Finding the pressure that gives ZnCdSe2 (P-4m2) a chosen density

The question is at which pressure the density of ZnCdSe2 (P-4m2) reaches 5.94 g/cm³, within 0.02 g/cm³. Calculations with PBEsol in CP2K 2026.2 answer it. Values can be obtained at 0, 2, 4 and 6 GPa, but not in between.

The first setting is 0 GPa. It gives 5.44 g/cm³. The result so far is too low. Since pressure raises the density, the next setting is 4 GPa. It gives 5.78 g/cm³. A straight line through the last two runs reaches the target at about 5.9 GPa. The nearest setting available is 6 GPa. It gives 5.93 g/cm³. This meets the target of 5.94 g/cm³ within the tolerance. The search is complete.